Matching a wanted density across crystals that contain chlorine

The search covers 11 crystals that contain chlorine and looks for a density of 2.3 g/cm³, allowing 0.1 g/cm³. Candidates are calculated singly with LDA, using CP2K.

The table below gives the mean atomic mass of each candidate, which is available before the search begins.

```
candidate     structure  mean atomic mass (u)
SnSbCl             P3m1                 91.97
RbKAl2Cl8          Cmmm                 38.51
Mg2AsCl             R3m                 39.75
KCdCClO3          P-6m2                 35.28
Sb2PI2Cl         Pmc2_1                 93.96
Ti2As3P2Cl3          Cm                 48.88
Ca2NCl             R-3m                 32.40
K2Ge2Br3Cl3       P-4m2                 56.95
Cs2Tl2Br3Cl3       Fmm2                102.06
Cs2In2Br3Cl3       Fmm2                 84.15
NaCl               Cmcm                 29.22
```

Among crystals that contain chlorine, earlier results show that those with a higher mean atomic mass mostly have a higher density. This guides the choice of the next candidate.

1. The search starts with Mg2AsCl, and the calculation gives 2.5 g/cm³.
2. This is too high, so the next candidate should have a lower mean atomic mass. The choice is KCdCClO3, whose mean atomic mass is 35.28 u, and it gives 3.7 g/cm³.
3. Here the rule of thumb fails: KCdCClO3 moves the result away from the target, showing that the mean atomic mass alone does not determine it. The workflow continues with another candidate. With the last result too high, NaCl is chosen next for its lower mean atomic mass of 29.22 u. Its calculation gives 2.3 g/cm³.

Since the result lies within the tolerance around the target of 2.3 g/cm³, this crystal is the one sought, and the search is complete.